The task in this exercise is to find the share of Si replaced by Sn that brings the lattice parameter a of PtSi (Pnma) to 5.719 Å, to within 0.010 Å, using PET-OMAD-S as implemented in UPET. Calculations are available only at the following settings: 0, 6.25, 12.5 and 25 %.

We begin at 0 % and obtain 5.577 Å. Our first choice was an extreme setting, and it produced a value that is too low. Only one side of the range is left to search. Running 12.5 % gives 5.717 Å. We have reached the target of 5.719 Å within the tolerance, so we stop.